## Tuning the electron affinity of CdSe (zinc blende) by thickness of a film with (110) faces

At which thickness of a film with (110) faces does the electron affinity of CdSe (zinc blende) reach 4.705 eV, within 0.040 eV? PBEsol calculations in Quantum ESPRESSO 7.5 are used to find out. No settings other than 4.3, 8.6, 12.9 and 17.2 Å can be run.

The search begins at 12.9 Å, with a result of 4.580 eV. This is too low, and one run does not show which way to go. A second run at 4.3 Å gives 3.848 eV. That step moved away from the target. On the other side, 17.2 Å gives 4.715 eV. With the result this close to 4.705 eV, within the tolerance, no further runs are needed. The search took three runs.